Using GPAW and PBE0@PBE, we look for the pressure at which the calculated band gap of ZnSnO3 (C2/m) equals 3.298 eV, allowing a deviation of 0.010 eV. All calculations start from structures that were relaxed with PBE in a previous step. For this task, the runs have been set up at 0, 1.5, 3 and 6 GPa and at no other settings.

A first run at 0 GPa gives a value of 3.066 eV. Run one took an extreme setting and fell short. Settings on one side are all that is left. Trying 3 GPa gives 3.184 eV. The linear estimate based on the last two runs is about 5.9 GPa. Since 6 GPa is the nearest setting we have, we run there and find 3.291 eV. The result is within the accepted tolerance, so we can stop.